We search 13 crystals that contain silicon for a density of states near the Fermi level of 0.30 states/eV per atom within 0.02 states/eV per atom, running revPBE in GPAW for one candidate after another. The crystal structures were relaxed beforehand with r2SCAN. Known values of the mean atomic mass for the candidates:

| candidate | mean atomic mass (u) |
|---|---|
| Ti2SiGe3 (Cm) | 56.95 |
| ZrTi3Si2Ge2 (Pm) | 54.53 |
| Si3Ge2PbC2 (Cmm2) | 57.59 |
| ZrTi2VSi4 (Pmmm) | 43.78 |
| Si3Ge2PbC2 (P3m1) | 57.59 |
| WSiGe (Fdd2) | 94.85 |
| TiSiGe (Fdd2) | 49.53 |
| PdPt3Si2Ge2 (Pm) | 111.64 |
| PdPtSiGe (Pmc2_1) | 100.55 |
| Pd6SiGe2 (P-6) | 90.21 |
| Pd6Si2Ge (P-6) | 85.26 |
| ZrNbV2Si4 (Pmm2) | 49.79 |
| ZrSi3Ge2C2 (P3m1) | 43.10 |

The choice of candidate follows a trend seen in earlier results for crystals that contain silicon: a higher mean atomic mass mostly comes with a lower density of states near the Fermi level. The search begins with TiSiGe, whose density of states near the Fermi level is 0.37 states/eV per atom. Since the value is too high, we choose Si3Ge2PbC2 (Cmm2), whose mean atomic mass is higher at 57.59 u. The result is 0.27 states/eV per atom. A linear estimate from the last two results points to a mean atomic mass near 55.17 u. The closest remaining candidate is ZrTi3Si2Ge2, at 54.53 u, with a result of 0.32 states/eV per atom. This crystal matches the target of 0.30 states/eV per atom, and the search ends after three runs.